Which of 13 crystals that contain phosphorus has a density of states near the Fermi level of 0.555 states/eV per atom, within 0.020 states/eV per atom? To answer this, I calculated the density of states near the Fermi level of one candidate after another with LDA in SIESTA. I took the geometries from a prior relaxation with PBE+D3(BJ). The following table lists the mean atomic mass of each candidate, which was known before the search.

```
candidate  structure  mean atomic mass (u)
In2B2PN3        P3m1                 40.53
Ga2B2PN3        P3m1                 29.26
Ga2PN           P3m1                 46.11
Al2PN           P3m1                 24.74
WMoP2Cl2       P-6m2                 68.77
Ti2PTe2         R-3m                 76.38
NbGaP2I2        P2/m                 79.73
ReMoP2Br2      P-6m2                 83.99
TaMoP2Cl2      P-6m2                 68.29
WPF            P-6m2                 77.94
Al4As2PN        Pmm2                 37.84
WMoP2I2        P-6m2                 99.26
B2PN            P3m1                 16.65
```

I picked the next candidate using a trend seen in earlier results for crystals that contain phosphorus, where those with a higher mean atomic mass mostly also have a higher density of states near the Fermi level. For the first candidate, Al4As2PN, the calculation gives 0.208 states/eV per atom. To raise the result, I turned to Ti2PTe2, which has a higher mean atomic mass of 76.38 u. Its result is 0.459 states/eV per atom. The last two results, joined by a straight line, point to a mean atomic mass of about 91.12 u. Among those left, ReMoP2Br2 is closest, at 83.99 u. It yields 0.634 states/eV per atom. Linearly, the last two results suggest a mean atomic mass of roughly 80.55 u. The nearest remaining candidate, NbGaP2I2 (79.73 u), gives 0.545 states/eV per atom. This crystal is therefore the one I was looking for.